### A crystal with the chosen volume per atom among crystals of space group P-4m2

The question is which of 12 crystals of space group P-4m2 has a volume per atom of 14.9 Å³, within 0.9 Å³. The volume per atom is calculated for one candidate at a time with PBEsol+D3 in GPAW 26.7.0.

For all candidates the mean atomic mass is known in advance:

| candidate | mean atomic mass (u) |
|---|---|
| Al2PN | 24.74 |
| Li2Mg2BiAs | 57.73 |
| AlSbAs2 | 74.65 |
| SiGeC6 | 21.60 |
| In2BiP | 117.40 |
| GaInP2 | 61.62 |
| AlInAs2 | 72.91 |
| In2BiSb | 140.09 |
| In2BiAs | 128.39 |
| GaAlSb2 | 85.06 |
| Hg2TeS | 140.21 |
| B2PN | 16.65 |

Among crystals of space group P-4m2, the mean atomic mass and the volume per atom have mostly risen together in earlier results: where the mean atomic mass is higher, the volume per atom is usually larger. The search uses this as a guide.

First candidate: In2BiP, with a volume per atom of 30.3 Å³.

Too high, so I pick Al2PN, whose mean atomic mass is lower at 24.74 u. Its result is 14.7 Å³.

With this, the crystal that meets the target of 14.9 Å³ is found, and the search ends.